Which of 10 crystals of the Cu3Au type has a density of 3.4 g/cm³, within 0.6 g/cm³? The density is calculated with PBE in VASP 6.6.1, one candidate at a time.

The following table gives the mean atomic mass, which is known in advance for all candidates:

| candidate | mean atomic mass (u) |
|---|---|
| HgGe3 | 105 |
| KAs3 | 66 |
| BaAl3 | 55 |
| LaOs3 | 177 |
| InPt3 | 175 |
| Sr3Cd | 94 |
| HfOs3 | 187 |
| NaMo3 | 78 |
| CaH3 | 11 |
| TiB3 | 20 |

For crystals of the Cu3Au type, the mean atomic mass and the density mostly rise together in earlier results, with a higher mean atomic mass going with a higher density. The choice below follows this.

Starting with LaOs3, the result is 16.5 g/cm³.

That is too high, so the next candidate should have a lower mean atomic mass: BaAl3, with 55 u. It gives 3.5 g/cm³.

The search among the candidates therefore ends with this crystal, whose result lies within the tolerance.